The task is to find the share of O replaced by Se at which BaO (rock salt) has a longitudinal speed of sound of 4.406 km/s, to within 0.060 km/s. Calculations with PBEsol, run in VASP, are used for this. The admissible settings are 0, 25, 75 and 100 %, and no values between them are computed.

The first run, at 75 %, gives 3.863 km/s. With the value below the target and no trend yet known, the next run is at 25 %. It yields 4.263 km/s.

From a linear estimate based on the last two runs, the target should be reached at roughly 7 %. The nearest available setting is 0 %, so the next run is made there. It gives 4.573 km/s. The target of 4.406 km/s falls between the results of two adjacent settings, 0 % and 25 %. Both miss the tolerance. The nearer result belongs to 25 % and is 4.263 km/s. On a straight line between the two results, the target is reached at about 13 %.

The table that follows summarizes every run above, ordered as performed.

| share replaced (%) | longitudinal speed of sound (km/s) |
|---|---|
| 75 | 3.863 |
| 25 | 4.263 |
| 0 | 4.573 |